Candidates from crystals that contain indium with a prescribed effective electron mass

We sought, among 8 crystals that contain indium, a crystal with an effective electron mass of 0.322 mₑ, within 0.008 mₑ. The effective electron mass was calculated for one candidate at a time with MGGAC in VASP. The structures employed here were taken from earlier relaxations performed with r2SCAN. The table below gives the band gap of each candidate, taken from earlier calculations.

| candidate | band gap (eV) |
|---|---|
| Al4InSb4P (I-4) | 1.93 |
| CuInS2 (P-4m2) | 0.62 |
| CaIn2O4 (spinel) | 2.93 |
| Sc2AlInN4 (P3m1) | 2.34 |
| Y2AlInN4 (P3m1) | 1.73 |
| In3AsP2 (Imm2) | 1.47 |
| Al5InP6 (P3m1) | 2.16 |
| Al2Ga2InN5 (Imm2) | 2.17 |

Among crystals that contain indium, a larger band gap has in earlier results mostly gone with a larger effective electron mass. The selection of candidates was guided accordingly.

1. The first candidate is Sc2AlInN4, for which the effective electron mass comes out at 0.286 mₑ.
2. As the result falls short of the target, we turned to CaIn2O4, whose band gap is larger (2.93 eV). The calculated value is 0.319 mₑ.

The search thus ends with this crystal, whose value agrees with the target of 0.322 mₑ within the tolerance.